### Screening crystals that contain aluminium for a crystal with a given formation energy

We search 12 crystals that contain aluminium for a formation energy of −0.42 eV/atom, within 0.09 eV/atom, running PBE in ABINIT 10.8.3 for one candidate at a time.

We start from the volume per atom of each candidate, known from earlier calculations:

```
candidate          volume per atom (Å³)
Al4As3P (P-43m)                   22.81
Li2ZrAlBO6 (R3m)                  13.37
AlSb (rock salt)                  23.84
TiAlRu2 (P4/mmm)                  14.12
RbKAl2Ge2O8 (P3)                  16.26
AlSb (WC type)                    22.96
AlAg (WC type)                    16.92
AlGa2As2N (I-4m2)                 19.08
Al4Pt3Rh (R3)                     14.66
Al6PN5 (P31m)                     11.94
AlGaInP3 (P3m1)                   22.66
Al5GaN6 (P31m)                    10.82
```

Earlier results for crystals that contain aluminium show that those with a larger volume per atom mostly have a higher formation energy. We use this to guide the choice. For RbKAl2Ge2O8, the first crystal calculated, the formation energy is −2.24 eV/atom. The result is below the target, which points to a crystal with a larger volume per atom. For AlSb (rock salt), with a volume per atom of 23.84 Å³, the value obtained is 0.04 eV/atom. A straight line through the last two results puts the target at a volume per atom of about 22.31 Å³. Of the remaining candidates, AlGaInP3 comes closest, with 22.66 Å³, and gives −0.40 eV/atom. AlGaInP3 meets the target with −0.40 eV/atom, after three runs.